## Finding the pressure that gives ZrTiGe2O6 (Pmm2) a desired band gap

The question here is at which pressure the band gap of ZrTiGe2O6 (Pmm2) reaches 1.485 eV, within 0.005 eV. Calculations with rVV10 in VASP are used to answer it. Before these calculations, all structures were relaxed with PBEsol. Calculations are available only at the following settings: 0, 3, 6 and 12 GPa.

A first calculation at 0 GPa yields 1.530 eV. Starting at the limit of the range, the first run gave too high a value. The remaining settings all lie on one side of it. Of these, 3 GPa comes next. Its run gives 1.505 eV.

From a linear estimate based on the last two runs, the target should be reached near 5.4 GPa. The closest setting we can use is 6 GPa, and it yields 1.484 eV. This is within the tolerance, so the search ends here after three runs.